Using PBE in VASP 6.6.1, we look for the strain along [010] under uniaxial stress that brings the maximum zone-centre phonon frequency without LO shift of OsP2 (Pnnm) to 511.4 cm⁻¹, within 1.0 cm⁻¹. Calculations are available at -0.8, 0, +0.8 and +1.6 % and at no other settings.

At 0 %, the first run gives a value of 523.9 cm⁻¹. That is too high. To find out which way to move, a second run at +1.6 % is needed. It gives 511.2 cm⁻¹. With this result close enough to 511.4 cm⁻¹, the search ends after two runs.